Finding the thickness of a film with (11-20) faces that gives HfMoN2 (P-6m2) a target density of states near the Fermi level

Runs with PBEsol in CP2K are used to find the thickness of a film with (11-20) faces at which the density of states near the Fermi level of HfMoN2 (P-6m2) equals 0.445 states/eV per atom within 0.010 states/eV per atom. The structures used here had first been relaxed with r2SCAN. Calculations are available only at the following settings: 4.4, 5.9, 7.3 and 8.8 Å.

The search begins at 5.9 Å, with a result of 0.571 states/eV per atom. This is too high, and one run does not show which way to go. A second run at 8.8 Å gives 0.442 states/eV per atom. Here the result meets the tolerance, and the search ends.